Which of 16 crystals of space group C2 has a band gap of 2.7 eV, within 0.3 eV? We calculated the band gap with r2SCAN in Quantum ESPRESSO, one candidate at a time. We took the structures from earlier relaxations with PBEsol. The table lists the mean atomic mass of each candidate, which was already known.

```
candidate   mean atomic mass (u)
Li4C2SO5                    13.7
Sc4N3F3                     27.9
Y4N3F3                      45.5
V2ZnO6                      29.3
LaScSi2O7                   32.0
YScSi2O7                    27.5
NaCuH2O2                    20.1
KCuH2O2                     22.8
MgZn2Cd3O6                  49.0
TiSiO4                      23.3
MgZn5O6                     37.3
TiSi2O6                     22.2
SiC2O6                      16.5
CO2                         14.7
CsRbLa2Si8                  60.1
TiO2                        26.6
```

The choice of candidates followed a trend from earlier results for crystals of space group C2. In these, the band gap mostly falls as the mean atomic mass rises.

1. For Y4N3F3, the first candidate, the band gap is 2.0 eV.
2. The value is too low. The next candidate, MgZn5O6, has a lower mean atomic mass of 37.3 u and gives 1.6 eV.
3. The result for MgZn5O6 moved away from the target, against the rule of thumb. The mean atomic mass is not all that counts. To raise the result, we chose V2ZnO6, whose mean atomic mass is lower (29.3 u). This gives 3.0 eV.

This is the crystal that was sought.